This section searches 14 crystals with the cubic perovskite structure for a minimum direct gap of 2.088 eV, with a tolerance of 0.200 eV. The minimum direct gap is calculated for each candidate in turn, with PBEsol in Elk 10.4.9. The geometries come from an earlier relaxation with r2SCAN. The table below gives the mean atomic mass of every candidate, which is known in advance.

<table>
<tr><th>candidate</th><th>mean atomic mass (u)</th></tr>
<tr><td>CsSnI3</td><td>126</td></tr>
<tr><td>RbMgF3</td><td>33</td></tr>
<tr><td>BaTiO3</td><td>47</td></tr>
<tr><td>LiCdCl3</td><td>45</td></tr>
<tr><td>RbCaF3</td><td>37</td></tr>
<tr><td>SrSnO3</td><td>51</td></tr>
<tr><td>CaSnO3</td><td>41</td></tr>
<tr><td>LaLuO3</td><td>72</td></tr>
<tr><td>CsBaH3</td><td>55</td></tr>
<tr><td>SrSiO3</td><td>33</td></tr>
<tr><td>CaTiO3</td><td>27</td></tr>
<tr><td>SrZrO3</td><td>45</td></tr>
<tr><td>CsSnBr3</td><td>98</td></tr>
<tr><td>CsCaH3</td><td>35</td></tr>
</table>

For crystals with the cubic perovskite structure, earlier results suggest that the minimum direct gap is mostly smaller where the mean atomic mass is higher. The choice of candidates follows this trend. Starting with LaLuO3, the minimum direct gap comes out at 1.517 eV. To bring the value up, a crystal with a lower mean atomic mass is chosen: CsBaH3, at 55 u. It gives 1.971 eV. That matches the target of 2.088 eV, and the search stops with this crystal.